The search covers 9 crystals of space group P-43m, with the aim of finding a lattice parameter a of 4.462 Å (tolerance 0.070 Å). Candidates were calculated one after another with r2SCAN+D3(BJ) in VASP 6.6.1. Known values of the mean atomic mass for the candidates are as follows.

| candidate | mean atomic mass (u) |
|---|---|
| Al3InAs4 | 61.9 |
| Al3InP4 | 40.0 |
| AlIn3N4 | 53.4 |
| Al3InSb4 | 85.4 |
| PbBr4 | 105.4 |
| In4Sb3P | 106.9 |
| Al3InN4 | 31.5 |
| KSrIn3P4 | 66.1 |
| SiGe3C4 | 36.8 |

The choice of candidates relied on earlier results for crystals of space group P-43m, in which the lattice parameter a is mostly larger where the mean atomic mass is higher.

The calculation for Al3InAs4, taken first, yields 5.753 Å. This is above the target, so a crystal with a lower mean atomic mass was chosen next: Al3InN4, whose mean atomic mass is 31.5 u. It gives 4.509 Å. Al3InN4 yields 4.509 Å and thus reaches the target of 4.462 Å after two runs.